In this exercise we ask at which biaxial strain in the (010) plane the density of CaZn2CdO4 (Amm2) reaches 4.809 g/cm³, within 0.008 g/cm³. We answer it with PBEsol calculations in Quantum ESPRESSO. Only the settings -1.5, 0, +1.5 and +3 % are open to us, so we work with these.

The first run, at 0 %, gives 4.902 g/cm³.
With the result too high, we use a piece of physics: stretching a crystal usually lowers its density. That puts the next setting at +3 %, and the calculation gives 4.805 g/cm³.
That is within the tolerance of the target, so no further runs are needed.
Interpolated between the calculated points, the exact value of 4.809 g/cm³ falls near +2.88 %.